The goal is a minimum direct gap of 0.591 eV, within 0.010 eV, for PbS (rock salt), and the setting we vary is the biaxial strain in the (001) plane. All runs use r2SCAN in VASP 6.6.1. The calculations can only be carried out at -1.5, 0, +1.5 and +3 %, so the answer has to come from among these settings.

At 0 %, the first calculation yields 0.703 eV. This is too high, and a single run does not tell us which way to go, so a second run is made at +3 %. It gives 0.838 eV.

A straight line through the last two runs reaches the target at about -2.5 %. The nearest available setting is -1.5 %, and it gives 0.593 eV. That is close enough to the target of 0.591 eV, and no further runs are needed.